**A crystal with a chosen effective electron mass among crystals that contain silicon**

Task: among 9 crystals that contain silicon, find one with an effective electron mass of 0.48 mₑ, within 0.01 mₑ. Method: r2SCAN. Program: GPAW. One candidate per run.

For each candidate, earlier calculations provide the band gap. These values are listed below.

```
candidate        band gap (eV)
Si5Ge7 (C2)                1.0
ZrSi2C3 (P3m1)             0.4
Si3Ge2Sn (Cm)              0.3
Si3Ge2SnN8 (Pm)            3.1
Y2SiGeO7 (Cm)              5.2
SiGeN2O (P2_1)             4.5
SiGe3O8 (C2/m)             3.1
Si3GeO8 (C2/m)             4.8
SiGe3O8 (C2)               4.5
```

Guide for the search: in earlier results for crystals that contain silicon, the effective electron mass is mostly larger where the band gap is larger. Run 1 is for ZrSi2C3. It gives 0.45 mₑ. The result is too low. Next is a crystal with a larger band gap: Si5Ge7, with 1.0 eV. It gives 0.18 mₑ. The result of Si5Ge7 contradicts the rule of thumb. It lies further from the target. The band gap is not the only factor. The search goes on. As the value fell short of the target, Y2SiGeO7, whose band gap is larger at 5.2 eV, was calculated next and gave 0.49 mₑ. This crystal meets the target. The search is complete.